# Data on Ga2AsP (Cm): density versus biaxial strain in the (001) plane

The aim here is to find the biaxial strain in the (001) plane at which the density of Ga2AsP (Cm) reaches 4.35 g/cm³ within 0.02 g/cm³, using GFN1-xTB calculations in tblite 0.8.0. Runs are available at 0, +1.5, +3 and +4.5 % and at no other settings, which means the setting in question can only be one of these.

At 0 %, the first value obtained is 4.40 g/cm³. It is known that stretching a crystal usually lowers its density. With the current value too high, this pointed the search toward +3 %, and the run there gave 4.24 g/cm³. A straight line through the last two runs reaches the target at about +0.9 %, so the nearest available setting, +1.5 %, is taken next and gives 4.32 g/cm³. No available setting met the tolerance. The target 4.35 g/cm³ lies between the results for 0 % and +1.5 %, which are neighbours among the settings, but neither came close enough. The nearer of the two is +1.5 %, at 4.32 g/cm³, and a straight line between the two results reaches the target at about +0.9 %.

The table below lists every run described above, in the order in which it was carried out.

```
strain (%)	density (g/cm³)
0	4.40
3	4.24
1.5	4.32
```